Finding the biaxial strain in the (001) plane that gives Sc2AlIn3N6 (Cm) the band gap we want

We want the biaxial strain in the (001) plane at which the band gap of Sc2AlIn3N6 (Cm) reaches 1.20 eV, within 0.01 eV, and we find it with LDA calculations in SIESTA. We don't relax the structures in these runs. That step uses PBE, a different method, and happens first. Here the calculations cover -3.6, -2.4, -1.2 and 0 % and no other settings.

Running first at 0 %, we get 1.10 eV. Starting at an end of the range, we get a value that is too low. That leaves one direction to search in. -2.4 % comes next and gives 1.27 eV.

If we draw a straight line through the last two points, it reaches the target near -1.4 %. We run the closest available setting, -1.2 %, and get 1.20 eV. This one lands close enough to 1.20 eV, inside the tolerance, and the search ends.